We look for the pressure at which CoB (Pnma) has a lattice parameter b of 3.0172 Å, within 0.0020 Å, and run r2SCAN calculations in VASP to find it. Runs exist only at the following settings: 0, 5, 10 and 20 GPa.

The first run, at 0 GPa, gives 3.0444 Å.

The value so far is too high. Since pressure usually shortens the lattice parameters, the search moves to 10 GPa, which gives 3.0179 Å.

That matches the target of 3.0172 Å within the tolerance, and the search ends after two runs.